Which of 12 crystals that contain arsenic has a Debye temperature of 268 K, within 9 K? Candidates were calculated one after another with PBEsol in VASP. The mean nearest-neighbour distance of each candidate, known from earlier calculations, is listed in the following table.

```
candidate   structure  mean nearest-neighbour distance (Å)
Ni2AsP          P-6m2                               2.3522
ZrTiCo2As2      P-4m2                               2.4398
AlBAsN         Pmc2_1                               1.8024
PdAsSe          P2_13                               2.4731
In3BAs2P2        Pmm2                               2.3131
Ca6As2PI3        C2/m                               2.9660
AlGa2As2P       I-4m2                               2.4115
LuAsO4       I4_1/amd                               1.7930
Y4BiAs3         Pm-3m                               2.9418
K4ZnAs2          R-3m                               2.8961
Y2BiAs         P4/mmm                               3.0044
Ca2AsI           R-3m                               3.0041
```

In earlier results for crystals that contain arsenic, those with a larger mean nearest-neighbour distance were mostly found to have a lower Debye temperature, and the candidates were selected accordingly. For LuAsO4, the first candidate, the calculated Debye temperature is 437 K. Being too high, the value calls for a larger mean nearest-neighbour distance. For ZrTiCo2As2, with 2.4398 Å, the result is 473 K. Moving away from the target, the result of ZrTiCo2As2 shows that the mean nearest-neighbour distance is not the only relevant factor. We continued with further candidates. Next, Y2BiAs was chosen for its larger mean nearest-neighbour distance of 3.0044 Å, since the previous value was too high. It yields 267 K. No other candidates were needed, because this crystal meets the target of 268 K within the tolerance.